**Searching among crystals of space group P-3m1 for a target elastic constant C12**

Which of these 10 crystals of space group P-3m1 has an elastic constant C12 of 70 GPa, give or take 1 GPa? We work through them one by one with PBE+D3(BJ) runs in the unnamed plane-wave code. For a start, here is the mean nearest-neighbour distance of each candidate from earlier calculations.

```
candidate,mean nearest-neighbour distance (Å)
HfTiSe4,2.6082
Zr3PtSe8,2.6231
Al2SeS,2.3822
HfTiTe4,2.8114
Ge3Se2S4,2.4681
ZrTiSe4,2.6163
HfTiS4,2.4800
ZnH2O2,1.2034
V2Se3S,2.4306
Al2SeS2,2.2675
```

Earlier results for crystals of space group P-3m1 show that those with a larger mean nearest-neighbour distance mostly have a lower elastic constant C12, which helps pick the next candidate.

1. Starting with ZrTiSe4: 22 GPa.
2. Below target. Next is ZnH2O2, with a smaller mean nearest-neighbour distance (1.2034 Å). Result: 71 GPa.

That matches 70 GPa within the tolerance, so this is our crystal.